### Setting the mean nearest-neighbour distance of RbLiAu2 (P4/mmm) by variation of pressure

The pressure giving a mean nearest-neighbour distance of 2.77 Å ± 0.01 Å for RbLiAu2 (P4/mmm) is sought. Runs are made with PET-MAD-S 1.6 in UPET. No settings other than 0, 2, 4 and 8 GPa can be run.

The first run is made at 2 GPa. Result: 2.90 Å. Result so far: too high. It is known that pressure usually brings the atoms closer together. Accordingly, 8 GPa was run next and gave 2.77 Å. At 8 GPa, 2.77 Å lies within the tolerance. The search ends after two runs.